Using the unnamed code with r2SCAN, we locate the pressure at which Na3Y3Se5S (Cm) reaches an electronic permittivity of 5.52 to within 0.01. The available settings are limited to 0, 1, 2 and 4 GPa.

A first run at 1 GPa gives a value of 5.33. Since one run alone does not reveal the direction and the value is too low, we try 2 GPa next and obtain 5.39. From a straight line through the two most recent runs, the target lies at roughly 4.2 GPa. At 4 GPa, the closest available setting, we find 5.52. The search therefore ends after three runs, since the result falls within the tolerance.